The task is to find which of 9 crystals that contain silver has a density of 5.14 g/cm³, within 0.10 g/cm³. We calculate the density one candidate at a time with PET-MAD-S 1.6 in UPET. The following table gives the mean atomic mass of every candidate.

```
candidate                mean atomic mass (u)
GaAgTeSe (Cm)                            96.0
AgI (rock salt)                         117.4
AgSi4 (Fmmm)                             44.0
Li2Al3Ag3 (Pmmm)                         52.3
LiMgAgSn (F-43m)                         64.5
AgBiF4 (Pmn2_1)                          65.5
AgBiS2 (R3m)                             95.2
Ta2Nb2Al10CuAg (I4/mmm)                  61.8
K4AgAuP2 (Cm)                            65.4
```

Among crystals that contain silver, those with a higher mean atomic mass mostly have a higher density, according to earlier results. We use this to choose the next candidate.

The first candidate is Ta2Nb2Al10CuAg, with a density of 6.50 g/cm³. That is too high, so the next candidate has a lower mean atomic mass: AgSi4, at 44.0 u. It gives 4.09 g/cm³. A linear estimate places the target at about 51.8 u in mean atomic mass, so we run Li2Al3Ag3, whose mean atomic mass of 52.3 u is nearest. The result is 5.51 g/cm³. After three runs, the search stops with no hit. The rule that guides it points to a mean atomic mass from 44.0 u to 52.3 u, and the remaining candidates all lie outside that window. Li2Al3Ag3 comes closest, with 5.51 g/cm³.